# Matching a set density for C (P6_3/mmc) by varying the biaxial strain in the (0001) plane

This entry records a search for the biaxial strain in the (0001) plane that brings the density of C (P6_3/mmc) to 2.32 g/cm³, with a tolerance of 0.01 g/cm³. Each run uses rev-vdW-DF2 in VASP. Runs can be carried out at -1, -0.5, 0, +0.5 and +1 %, and nowhere in between.

A first run at +0.5 % yields 2.27 g/cm³. At this stage the result is too low. It is known that stretching a crystal usually lowers its density, so the search moved to 0 %, which gave 2.29 g/cm³.

Continuing in the same direction, the next run at −0.5 % gives 2.32 g/cm³. That is close enough to the target of 2.32 g/cm³, and the search stops after three runs.